Target: a formation energy of -0.400 eV/atom within 0.050 eV/atom. Candidates: 10 crystals that contain tellurium. Calculations: PBE, Quantum ESPRESSO 7.5, one at a time.

Known in advance, the mean atomic mass of every candidate:

| candidate | structure | mean atomic mass (u) |
|---|---|---|
| SrAg4TeC | R3m | 94.10 |
| MnCdTe2 | I-42d | 105.64 |
| BaMgTeS | R3m | 80.32 |
| Ba6TeCN2 | P-6m2 | 99.16 |
| Y2Te2S | P-6m2 | 93.01 |
| Cd5Te3Se2 | Cm | 110.28 |
| Mg3Zn2CdTe6 | P3m1 | 90.14 |
| Cd3Hg2Te4Se | I-4m2 | 132.78 |
| HgWTeO6 | P-42_1m | 67.56 |
| YBiTeO2 | I4mm | 91.50 |

For crystals that contain tellurium, earlier results indicate that mean atomic mass and formation energy mostly rise together: a higher mean atomic mass usually means a higher formation energy. The next candidate is picked on this basis.

1. First candidate: Cd5Te3Se2, with a formation energy of -0.510 eV/atom.
2. Since the last result is too low, the next candidate has a higher mean atomic mass: Cd3Hg2Te4Se, at 132.78 u, giving -0.366 eV/atom.

This crystal is the one sought, and the search ends.